Using PBEsol in Quantum ESPRESSO, we calculate the formation energy of 12 crystals of space group P-6m2 one at a time until one reaches -0.5972 eV/atom, within 0.0800 eV/atom. For each candidate, the table below lists the mean nearest-neighbour distance obtained in earlier calculations.

| candidate | mean nearest-neighbour distance (Å) |
|---|---|
| Sc2PdSO3 | 2.11 |
| TaNbCo6 | 2.45 |
| TiAlW | 2.62 |
| Ru4SiGe | 2.48 |
| Li6AsN | 2.19 |
| Ga2CuAuO4 | 1.95 |
| TiCrN2 | 1.94 |
| Cd2AsCl | 2.81 |
| Ti4AlCdC2 | 2.30 |
| LaAgF4 | 2.38 |
| HfTaC2 | 2.16 |
| Ni2Pd | 2.51 |

Earlier results for crystals of space group P-6m2 show that those with a larger mean nearest-neighbour distance mostly have a higher formation energy. This trend guides the choice among the candidates.

1. The search starts with Li6AsN, whose formation energy is found to be -0.4428 eV/atom.
2. This is too high, so a crystal with a smaller mean nearest-neighbour distance is chosen next: HfTaC2, with a mean nearest-neighbour distance of 2.16 Å. It gives -0.5875 eV/atom.

Since this result falls within the tolerance, this is the crystal that was sought, found after two runs.